**Required pressure for a given volume per atom of TiPtS4 (P2/m)**

I want to know at what pressure the volume per atom of TiPtS4 (P2/m) comes to 17.12 Å³, within 0.07 Å³, and I determine this from PBE+D3(BJ) calculations run in VASP. My runs are limited to 0, 1.5, 3 and 4.5 GPa.

The first run, at 0 GPa, gives 18.17 Å³.

Status: the value is too high. From physics, pressure lowers the volume per atom. I therefore ran 3 GPa next, which returned 17.08 Å³. That meets the target within tolerance. I ended the search after two runs.